**Screening crystals that contain carbon for a wanted density**

Here there are 12 crystals that contain carbon, and the goal is the one whose density comes to 4.1 g/cm³, within 0.2 g/cm³. Each candidate is calculated separately with SevenNet-0, using SevenNet 0.13.0. The table below gives the mean atomic mass, which we already have for each candidate.

```
candidate,structure,mean atomic mass (u)
InC,wurtzite,63
WSiC2,P6_3mc,59
Zr3Al3C5,P6_3/mmc,38
TaAl4C4,P-3m1,37
ZrVCN,P3m1,42
ScHfC2,R-3m,62
Si4Ge2SnC3,R3m,41
HfTaC2,R-3m,96
HfTiPC,P4/mmm,67
ZrSi2C3,P3m1,31
BaGeCO,P3m1,59
Zr4CN3,C2/m,52
```

Among earlier results for crystals that contain carbon, those with a higher mean atomic mass mostly have a higher density, so that is what guides the choice here.

The first calculation is for TaAl4C4, and the result is 5.4 g/cm³.

The value lies above the target. A crystal with a lower mean atomic mass should help, so ZrSi2C3 (31 u) is next, giving 4.1 g/cm³.

That matches the target of 4.1 g/cm³, so this is the crystal the search was after.